The search looks among 8 crystals of the CsCl type that contain rhodium for one with a Fermi velocity of 3.111 ×10⁵ m/s, within 0.100 ×10⁵ m/s. Candidates are calculated one by one with PBEsol in VASP 6.6.1. Earlier calculations provide the mean nearest-neighbour distance of all candidates. They are listed here.

| candidate | mean nearest-neighbour distance (Å) |
|---|---|
| FeRh | 2.567 |
| GaRh | 2.594 |
| TiRh | 2.658 |
| HfRh | 2.793 |
| CuRh | 2.539 |
| ZrRh | 2.818 |
| CoRh | 2.530 |
| RhPb | 2.877 |

For crystals of the CsCl type that contain rhodium, earlier results link the mean nearest-neighbour distance to the Fermi velocity: where the mean nearest-neighbour distance is larger, the Fermi velocity is mostly higher. The choice of candidates follows this.

A first calculation for TiRh yields 3.538 ×10⁵ m/s. The result exceeds the target. GaRh, whose mean nearest-neighbour distance is smaller at 2.594 Å, follows and gives 4.707 ×10⁵ m/s. With GaRh, the result moves the wrong way despite the rule of thumb, so the mean nearest-neighbour distance does not explain everything. The search proceeds. Since the value is above the target, CoRh is chosen for its smaller mean nearest-neighbour distance of 2.530 Å. Its result is 2.879 ×10⁵ m/s. A linear estimate from the last two results gives a mean nearest-neighbour distance of about 2.538 Å. Of the remaining candidates, CuRh (2.539 Å) is closest. It yields 3.128 ×10⁵ m/s. This crystal satisfies the target, and no further candidates are needed.